The task is to find, among 8 crystals of space group Pmmm, one whose Young's modulus equals 316.59 GPa within 2.00 GPa. Calculations with rigid-ion Morse in LAMMPS are done one candidate at a time.

The mean nearest-neighbour distance of each candidate is known from earlier calculations. The values are listed below.

| candidate | mean nearest-neighbour distance (Å) |
|---|---|
| ZrSiGeSnO8 | 1.9108 |
| Ti2GeSnO8 | 1.9313 |
| TiSiO4 | 1.8595 |
| Zr3GeO8 | 2.0084 |
| Si3SnO8 | 1.8245 |
| BaSrZrTiO6 | 2.1619 |
| ZrSiGe2O8 | 1.8762 |
| TiGeO4 | 1.9125 |

Earlier results suggest a rule that holds for crystals of space group Pmmm. Where the mean nearest-neighbour distance is larger, the Young's modulus is mostly lower. We follow this rule in choosing candidates. The starting candidate is TiGeO4. The value obtained is 367.07 GPa. Too high. We move to a larger mean nearest-neighbour distance and select Zr3GeO8, with 2.0084 Å. There the value is 292.39 GPa. This is too low. The next candidate should have a smaller mean nearest-neighbour distance. We take Ti2GeSnO8, with a mean nearest-neighbour distance of 1.9313 Å. It gives 335.76 GPa. This search closes without a result after three runs. Its guiding rule and the values found so far point to a mean nearest-neighbour distance above 1.9313 Å and below 2.0084 Å. No candidate left untried lies in that window. The best approach was 335.76 GPa, for Ti2GeSnO8.